The biaxial strain in the (11-20) plane is sought at which Mg6AlSn (P-6m2) has a volume per atom of 22.019 Å³ within 0.020 Å³. Each run is a SevenNet-l3i5 calculation in SevenNet. The accessible settings are limited to 0, +0.75, +1.5 and +2.25 %.

The search begins at 0 %, giving 21.919 Å³. The current value is too low. It is known that stretching a crystal usually gives it more volume, so the search moves to +1.5 % and obtains 22.128 Å³. By a straight line through the last two results, the target lies at about +0.72 %. Run at the nearest setting, +0.75 %: 22.019 Å³. The result is within the tolerance, so the search stops here, after three runs.

The runs above are tabulated in the order made.

| strain (%) | volume per atom (Å³) |
|---|---|
| 0 | 21.919 |
| 1.5 | 22.128 |
| 0.75 | 22.019 |